Here are 11 crystals of three elements. We want one whose band gap comes to 3.36 eV, within 0.10 eV. Candidates are calculated one after another with LDA in SIESTA 5.4.2. These calculations start from structures relaxed with PBE.

Before any calculation, the mean atomic mass of every candidate is at hand:

```
candidate           mean atomic mass (u)
SnC2O6 (C222)                       26.5
Fe5Co2Pd3 (P4/mmm)                  71.6
PtIrSi2 (P2_1/m)                   110.9
FeNi2Mo2 (C2/m)                     73.0
SiGeO4 (I4_1md)                     27.5
Rb2SnF6 (P-3m1)                     44.8
CoNiGe2 (Pmc2_1)                    65.7
LiNbO3 (R3c)                        29.6
CaCN2 (R-3m)                        20.0
ZrSi2N4 (Pm)                        29.1
Sc2ZnSe4 (I-42m)                    67.3
```

Among crystals of three elements, a higher mean atomic mass usually goes with a smaller band gap. The search uses this as a guide.

We start with FeNi2Mo2. The calculation gives 0.00 eV. That is too low, so the next candidate should have a lower mean atomic mass. The choice is CaCN2, whose mean atomic mass is 20.0 u. It gives 3.37 eV. This crystal is the one the search was looking for.